The question was at which pressure the mean nearest-neighbour distance of ZrTi9Ge6 (Amm2) would reach 2.561 Å, within 0.003 Å, and we answered it with MACE-MPA-0 calculations in MACE 0.3.16. Only the settings 0, 3, 6 and 9 GPa are admissible for the calculations.

The first run, at 0 GPa, gave 2.611 Å.
Since pressure usually brings the atoms closer together, and our value was too high, we went to 3 GPa next. It came out at 2.592 Å.
Going by a straight line through the two latest results, the target sat at roughly 7.9 GPa. The closest setting on offer was 9 GPa, which came out at 2.561 Å.
This result was close enough to the target of 2.561 Å, and the search ended after three runs.